For AlP (zinc blende), the aim is a bulk modulus of 128.29 GPa, within 6.00 GPa, by adjusting the share of P replaced by N. Each run is calculated with PBEsol in VASP 6.6.1. Calculations are available only at 0, 25, 50, 75 and 100 %.

A first calculation at 75 % gives 155.42 GPa. The value exceeds the target, and the way to go is not yet known. A run at 25 % gives 104.14 GPa.

A linear estimate from the last two runs puts the target near 49 %. The closest setting available is 50 %, which gives 124.51 GPa. The search thus ends after three runs, the target of 128.29 GPa being met within the tolerance.